For SnO2 (rutile), what share of Sn replaced by Ge gives a bulk modulus of 215 GPa within 2 GPa? Calculations with PBEsol, done in VASP 6.6.1, will tell us. The available settings are 0, 25, 50, 75 and 100 %. Any answer therefore has to be one of these values.

To start, we try 0 %, which gives 190 GPa. With the starting setting at one extreme and its result too low, the remaining options all lay in one direction. Following that direction, 50 % was run next and gave 200 GPa. That was a step the right way, yet too small. The next run is further on, at 75 %, and it yields 214 GPa. This meets the target within the tolerance, and the search stops here. All together, three runs were made.